# A target elastic constant C11 among crystals of space group R3c that contain oxygen

Among 10 crystals of space group R3c that contain oxygen, we look for one with an elastic constant C11 of 355.9 GPa within 8.0 GPa. MACE-MPA-0 calculations in MACE handle one candidate after the other.

Earlier calculations give the mean nearest-neighbour distance of each candidate, listed below.

\begin{tabular}{lr}
\hline
candidate & mean nearest-neighbour distance (Å) \\
\hline
ScAlO3 & 1.9281 \\
CrGaO3 & 1.9509 \\
Ag3AsO3 & 2.0124 \\
YGaO3 & 2.0253 \\
TiAlO3 & 1.9026 \\
LuYO3 & 2.2005 \\
NaTaO3 & 2.0560 \\
ZnSiO3 & 1.8397 \\
MgHfO3 & 2.0455 \\
LiNbO3 & 1.9441 \\
\hline
\end{tabular}

Earlier results for crystals of space group R3c that contain oxygen show that those with a larger mean nearest-neighbour distance mostly have a lower elastic constant C11. This guides the choice among the candidates.

For Ag3AsO3, the first candidate, the calculation yields 58.2 GPa. Too low, so we choose ZnSiO3, whose mean nearest-neighbour distance is smaller at 1.8397 Å. Its result is 451.5 GPa. The last two results, joined by a straight line, point to a mean nearest-neighbour distance of about 1.8817 Å. Of the candidates left, TiAlO3 lies closest with 1.9026 Å. It gives 355.0 GPa. This crystal reaches the target of 355.9 GPa within the tolerance, and the search stops.